This search looked for the biaxial strain in the (110) plane that brought the shear modulus of Al2Os (I4/mmm) to 147.0 GPa, with a tolerance of 0.7 GPa, using PBEsol in Quantum ESPRESSO. Only the settings -1, -0.5, 0, +0.5 and +1 % were available for the runs.

At 0 %, the first run gave 150.5 GPa.

The result was too high. With only one point, the direction was unknown, so -1 % was tried next, and it gave 157.6 GPa.

A straight line through the last two runs reached the target at about +0.49 %. The nearest setting available was +0.5 %, which gave 146.9 GPa.

The tolerance was met at this point, and the search ended.